This section searches 11 crystals that contain selenium for one with a bulk modulus of 55.1 GPa, to within 1.0 GPa. Candidates are calculated one at a time with Stillinger-Weber in LAMMPS. For each candidate, the mean nearest-neighbour distance is already known from earlier calculations. These values are listed below.

```
candidate             mean nearest-neighbour distance (Å)
Zn2Cd2TeSe2S (P31m)                                2.4994
Cd3HgSe2S2 (P3m1)                                  2.5576
Zn4Cd8Te4SeS7 (P1)                                 2.5019
Zn6Te3Se2S (P31m)                                  2.4689
Zn5HgSe3S3 (P3m1)                                  2.4085
ZnCd4Te3Se2 (R3m)                                  2.6418
Hg5Te3Se2 (R3m)                                    2.6982
Cd3Hg3SeS5 (P3m1)                                  2.5353
Zn4Hg4Te3SeS4 (P3m1)                               2.4608
Zn8Te4SeS3 (I-4m2)                                 2.4582
Cd5HgSe3S3 (Cm)                                    2.5526
```

The choice was guided by a trend seen in earlier results for crystals that contain selenium, namely that a larger mean nearest-neighbour distance mostly comes with a lower bulk modulus.

The first calculation is made for Cd3Hg3SeS5 and gives 62.8 GPa. As this is above the target, the next candidate is Cd3HgSe2S2, whose mean nearest-neighbour distance of 2.5576 Å is larger. Its calculation yields 58.8 GPa. The value exceeds the target, and the search therefore moves to a larger mean nearest-neighbour distance. For ZnCd4Te3Se2, with a mean nearest-neighbour distance of 2.6418 Å, the result is 49.3 GPa. After three runs, the search stops here. The mean nearest-neighbour distance of the wanted crystal should lie between 2.5576 Å and 2.6418 Å, as follows from the results gathered so far and from the rule used to guide the search. No untried candidate has a mean nearest-neighbour distance in this range, and the nearest value found was 58.8 GPa for Cd3HgSe2S2.